We look for a crystal among 9 films that contain gallium with a surface energy of 1.7 J/m². A deviation of up to 0.1 J/m² is accepted. Each candidate is calculated separately with UPET at the PET-OMat-S+D3(BJ) level. Earlier calculations give the mean nearest-neighbour distance of each candidate. The table below lists them.

\begin{tabular}{lrrr}
\hline
candidate & crystal structure & film & mean nearest-neighbour distance (Å) \\
\hline
GaIn2P3(100) & I-4m2 & 4.0 Å & 2.421 \\
GaInAsP(11-20) & R3m & 8.3 Å & 2.423 \\
Ga3SbAsP(100) & Imm2 & 10.1 Å & 2.446 \\
GaSb(10-10) & wurtzite & 15.2 Å & 2.640 \\
Al3Ga2As3P2(100) & Imm2 & 7.9 Å & 2.394 \\
Al2GaN3(11-20) & P3m1 & 6.2 Å & 1.840 \\
GaInN2(010) & Pmc2\_1 & 11.8 Å & 1.992 \\
AlGa2In3N6(10-10) & P31m & 10.1 Å & 1.958 \\
Al2Ga3P5(11-20) & R3m & 7.8 Å & 2.337 \\
\hline
\end{tabular}

For films that contain gallium, earlier results link mean nearest-neighbour distance and surface energy. As the mean nearest-neighbour distance rises, the surface energy usually falls. The choice follows that link. Candidate 1 is Ga3SbAsP(100). It gives 0.8 J/m². Below target. The next choice is GaInN2(010), with a smaller mean nearest-neighbour distance of 1.992 Å. Its result is 1.7 J/m². This is the crystal the search was after. It took two runs to find it.